At which strain along [010] under uniaxial stress would the transverse strain of ScHfGa2Mo2 (Amm2) come to -0.86 %, within 0.09 %? We answered this with PBEsol runs in GPAW 26.7.0. The search was limited to the settings for which runs were possible, namely -3, -1.5, +1.5 and +3 %.

A first run at +1.5 % gave -0.44 %. Because a crystal that is stretched in one direction usually shrinks across it, and the value so far was too high, we moved to +3 %. It gave -0.85 %. This met the target of -0.86 % within the tolerance after two runs in total.